Search over share of Mg replaced by Al for a chosen mean nearest-neighbour distance in Mg (hcp)

At which share of Mg replaced by Al does the mean nearest-neighbour distance of Mg (hcp) come to 2.978 Å, within 0.020 Å? Calculations with r2SCAN in VASP are used to answer this. Calculations are available only at the following settings: 0, 25, 50, 75 and 100 %.

A first calculation at 50 % gives 2.923 Å.

That falls short of the target, but one point alone does not indicate which way to go. A second run at 25 % gives 3.030 Å.

Neither 25 % nor 50 %, which are neighbouring settings, gives a result within the tolerance, although the target of 2.978 Å lies between their values. The better of the pair is 25 %, giving 3.030 Å. Interpolating linearly, the target would be met at about 37 %.